### Searching crystals of four elements for a wanted shear modulus

The question is which of 11 crystals of four elements has a shear modulus of 94.1 GPa, within 2.0 GPa. The shear modulus is calculated for one candidate at a time with PET-OMat-S in UPET 0.3.1. Below, the candidates are listed with their mean nearest-neighbour distance, taken from earlier calculations.

| candidate | mean nearest-neighbour distance (Å) |
|---|---|
| Ge5TeSe2S2 (R-3m) | 2.801 |
| Al4CoRh2Ru (P4mm) | 2.550 |
| MnFeCo3Pd3 (R-3m) | 2.647 |
| MnCoNiPt (P4/mmm) | 2.537 |
| TiVMoN3 (P3m1) | 2.096 |
| Ba2TiMnO6 (P4/mmm) | 2.164 |
| ZrHfAl3C4 (P-6m2) | 2.108 |
| Ti3Al6Ni2W (P2/m) | 2.566 |
| Ni3Pt5Si6Ge2 (Pm) | 2.380 |
| ZrMo2CN2 (P3m1) | 2.180 |
| HfNi2MoSi8 (P2/m) | 2.381 |

Among crystals of four elements, the mean nearest-neighbour distance and the shear modulus have mostly moved in opposite directions in earlier results: where the mean nearest-neighbour distance is larger, the shear modulus is usually lower. The search uses this as a guide.

Ti3Al6Ni2W is calculated first and gives 58.3 GPa.

Since the value is too low, a smaller mean nearest-neighbour distance is needed. Ni3Pt5Si6Ge2 has 2.380 Å and gives 58.3 GPa.

The value falls short, so I move to TiVMoN3, where the mean nearest-neighbour distance is smaller (2.096 Å). It gives 115.0 GPa.

A straight line through the last two results puts the target at a mean nearest-neighbour distance of about 2.201 Å. Of those left, ZrMo2CN2 comes nearest (2.180 Å). It gives 75.9 GPa.

The last two results, on a straight line, call for a mean nearest-neighbour distance near 2.141 Å. Ba2TiMnO6 comes closest with 2.164 Å and gives 94.0 GPa.

This is the crystal that was looked for, so the search ends here.